The question is at which biaxial strain in the (11-20) plane the density of TiMo3 (R-3m) reaches 8.540 g/cm³, to within 0.030 g/cm³. We answer it by calculation with EAM in LAMMPS. We should keep in mind that runs can only be made at the following settings: -3, -1.5, 0, +1.5 and +3 %.

At 0 %, the starting point, the result is 8.708 g/cm³. The value so far is too high. Since stretching a crystal usually lowers its density, the next setting should lie on the side this indicates, and so we take +3 %, which gives 8.417 g/cm³. If we draw a straight line through the last two points, it meets the target near +1.7 %. We take +1.5 %, the closest setting we have, and obtain 8.558 g/cm³. That lies within the tolerance of the target, so the search ends here.